Target: a minimum direct gap of 3.8 eV within 0.1 eV, among 10 crystals that contain zinc. Each candidate is calculated in turn with GLLB-SC in GPAW 26.7.0. Before these calculations, each structure was relaxed with PBEsol.

The table gives the mean atomic mass, already known, for every candidate.

```
candidate,structure,mean atomic mass (u)
MgZnTe2,P6_3mc,86
ZnHgSnSe2S2,C2,87
Mg3ZnSi4P8,P1,31
MgZnSeS,R3m,50
ZnCdHgTe3,Imm2,127
MgZnO2,P-6m2,30
Ba2ZnN2,I4/mmm,74
ZnBeTeSe,P3m1,70
ZnSO4,F-43m,27
ZnCd3Te4,P3m1,114
```

Earlier results for crystals that contain zinc show that a higher mean atomic mass mostly goes with a smaller minimum direct gap. This guides the choice among the candidates.

The search starts with MgZnTe2, whose minimum direct gap comes out as 2.3 eV. Since the value is too low, the search moves to a lower mean atomic mass: ZnBeTeSe (70 u), giving 2.4 eV. Too low. Next is Mg3ZnSi4P8, whose mean atomic mass is lower at 31 u, giving 2.8 eV. This is too low, so a crystal with a lower mean atomic mass comes next: ZnSO4, with 27 u. It gives 8.0 eV. To bring the value down, MgZnO2 with a higher mean atomic mass (30 u) is calculated next: 3.8 eV. This crystal meets the target 3.8 eV within the tolerance and ends the search after five runs.